### Setting the volume per atom of TiO2 (I4_1/amd) by strain along [001] under uniaxial stress

For TiO2 (I4_1/amd), the strain along [001] under uniaxial stress is sought that brings the volume per atom to 11.18 Å³, within 0.01 Å³, using Buckingham calculations in LAMMPS. No setting other than -2.25, -1.5, -0.75 and 0 % can be run.

Run one, at 0 %: 11.34 Å³.

The value so far is too high. Since stretching a crystal usually gives it more volume, the next run uses −0.75 %, which gives 11.28 Å³.

Drawing a straight line through the last two points puts the target near −2.00 %. At −2.25 %, the nearest available setting, the value is 11.18 Å³.

This is within the tolerance, so the search ends.